Goal: a band gap of 2.49 eV, within 0.10 eV, among 12 films that contain tin. Candidates are run singly with PBE in GPAW.

The table lists the mean nearest-neighbour distance of every candidate, taken from earlier calculations.

\begin{tabular}{lrrr}
\hline
candidate & crystal structure & film & mean nearest-neighbour distance (Å) \\
\hline
Zr3Sn2O10(100) & – & 9 Å, Sn at the surface & 2.08 \\
LiAuSn(11-20) & P6\_3/mmc & 7.1 Å & 2.80 \\
Sn3Br(0001) & – & 12 Å, H-capped, Br at the surface & 2.69 \\
MgSn2O3(010) & P2\_1/m & 4.0 Å & 2.08 \\
GaSn(100) & I-4m2 & 13.9 Å & 2.88 \\
HfSnO4(010) & Cmmm & 6.9 Å & 2.01 \\
TiSnS4(110) & Imma & 5.1 Å & 2.37 \\
GeSnTeS(010) & Cm & 8.4 Å & 2.62 \\
SnPb2SeS2(11-20) & P3m1 & 6.4 Å & 2.65 \\
PtSn2(111) & fluorite & 7.6 Å & 2.80 \\
Ti3Sn(001) & Cmcm & 9.5 Å & 2.79 \\
Ge2SnPb(11-20) & P3m1 & 4.5 Å & 2.68 \\
\hline
\end{tabular}

Earlier results for films that contain tin mostly pair a larger mean nearest-neighbour distance with a smaller band gap. The next candidate is chosen on that basis. The search starts with HfSnO4(010): band gap is 2.60 eV. To bring the value down, MgSn2O3(010) (mean nearest-neighbour distance 2.08 Å, so larger) is tried: 2.43 eV. The target is met by MgSn2O3(010): 2.43 eV.